In this exercise we look among 14 crystals that contain arsenic for one with a mean nearest-neighbour distance of 1.500 Å, within 0.020 Å. The mean nearest-neighbour distance is calculated for one candidate at a time with AM05 in VASP 6.6.1. The mean atomic mass of every candidate is known in advance and is given in the following table.

```
candidate           mean atomic mass (u)
Cu3AsS4 (P-43m)                       49
AlBAs2 (R3m)                          47
Nb2AsP (Cm)                           73
PtAs (NiAs type)                     135
GeBiAsTe4 (I-4m2)                    124
InBAs2 (R3m)                          69
Al2InAs3 (I-4m2)                      66
TiNbAsC (P4/mmm)                      57
LiZr2AsO6 (P4/mmm)                    36
Zn3As2 (Pn-3m)                        69
PbAsO3 (Fm-3m)                        66
Al2Ga2InAs5 (Imm2)                    68
Li18SbAs5 (P-62m)                     26
BAsO4 (I-4)                           25
```

Among crystals that contain arsenic, earlier results show that the mean nearest-neighbour distance is mostly larger when the mean atomic mass is higher, which gives us a sensible order in which to test the candidates.

The calculation for Cu3AsS4, our first candidate, yields 2.260 Å. Since we are above the target, the next candidate should have a lower mean atomic mass. We choose BAsO4, whose mean atomic mass is 25 u, and get 1.513 Å. This crystal is therefore the one we were looking for, and the search ends here.